I wanted to find out which of 15 crystals of the CsCl type had a lattice parameter a of 3.059 Å, within 0.050 Å. The candidates were calculated one at a time with PBE+D4 in the unnamed plane-wave code.

The table below gives the mean atomic mass of every candidate, which was known before the search.

```
candidate,mean atomic mass (u)
TiCo,53
LiH,4
CoAl,43
TiRu,74
IrAl,110
TlI,166
RhAl,65
PdIn,111
TlCl,120
TlBr,142
PbTe,167
LiCl,21
FeAl,41
RuAl,64
AlNi,43
```

The choice was guided by earlier results for crystals of the CsCl type, in which a higher mean atomic mass was mostly found together with a larger lattice parameter a.

The first calculation was for FeAl, and the result was 2.843 Å.

The value was too low. The next candidate therefore had a higher mean atomic mass: RhAl, with 65 u, which gave 2.967 Å.

A linear estimate based on the last two results gave a mean atomic mass of about 83 u. The closest remaining candidate, TiRu at 74 u, gave 3.063 Å.

The result was within the tolerance, so this crystal was the one looked for.